Which of 14 crystals of space group P6_3/mmc has a mean nearest-neighbour distance of 2.23 Å within 0.05 Å? Mean nearest-neighbour distance is calculated one candidate at a time with PBEsol in VASP 6.6.1. The candidates with their known mean atomic mass:

\begin{tabular}{lr}
\hline
candidate & mean atomic mass (u) \\
\hline
LiAlO2 & 16 \\
CrBeN2 & 22 \\
GaBiO3 & 65 \\
FeAs & 65 \\
Ti2CS & 35 \\
ScInCd2O5 & 52 \\
Ni2Ge & 63 \\
La3Au & 153 \\
YbMg2 & 74 \\
InBiSb & 149 \\
AlMo3C2 & 56 \\
Mn2W & 98 \\
GdScIn & 106 \\
ZnSn3 & 105 \\
\hline
\end{tabular}

In earlier results for crystals of space group P6_3/mmc, mean atomic masses and mean nearest-neighbour distances mostly rise together: a higher mean atomic mass usually means a larger mean nearest-neighbour distance. This guides the choice.

The first candidate, ZnSn3, gives 3.16 Å. The value is above the target, so the next candidate has a lower mean atomic mass. This is Ti2CS (35 u), which gives 2.22 Å. This crystal is the one looked for, and the search ends here.